### Which pressure brings ZrHf3O8 (Cmmm) to the wanted lattice parameter b

The question was at which pressure the lattice parameter b of ZrHf3O8 (Cmmm) reaches 10.007 Å, within 0.004 Å. I answered it with r2SCAN calculations in VASP 6.6.1. Only 0, 2.5, 5 and 7.5 GPa are available as settings for these runs.

First I tried 0 GPa and got 10.096 Å. With the current value too high, and given that pressure usually shortens the lattice parameters, the sensible next step was 2.5 GPa. It produced 10.066 Å. The last two runs, joined by a straight line, point to roughly 7.4 GPa. I used 7.5 GPa, the closest available, and it gave 10.009 Å. That was close enough, so the search ended after three runs.